Which of 10 crystals that contain lithium has a formation energy of -2.27 eV/atom, within 0.08 eV/atom? We calculated the formation energy with PBE in the unnamed code, one candidate at a time. Values of the volume per atom from earlier calculations are collected for all candidates in the following table.

```
candidate           structure  volume per atom (Å³)
Li4VMnCo2P4             I-42m                13.948
Ca2LiAg3                P-3m1                23.502
LiAuO                  I4/mmm                13.855
CaLiF3       cubic perovskite                10.641
Rb5LiS6                  Amm2                34.909
BaLiBiTeO6              F-43m                13.094
Li2NbVO6                  R-3                10.092
LiI3O8                    P-4                15.654
LiNbO3                   R-3c                10.863
LiTa2HO6                   R3                 9.883
```

For crystals that contain lithium, earlier results indicate that the formation energy is mostly higher where the volume per atom is larger. The search made use of this relation.

The first candidate, Rb5LiS6, gives a formation energy of -0.86 eV/atom.

As the result exceeds the target, we turned to a crystal with a smaller volume per atom, namely Ca2LiAg3 (23.502 Å³), which yields -0.25 eV/atom.

Contrary to the rule of thumb, the result for Ca2LiAg3 moved away from the target, indicating that the volume per atom is not the only factor. Since the result is too high, LiTa2HO6, whose volume per atom is smaller at 9.883 Å³, was calculated next, giving -2.29 eV/atom.

This crystal thus satisfies the target of -2.27 eV/atom within the tolerance and is the one sought.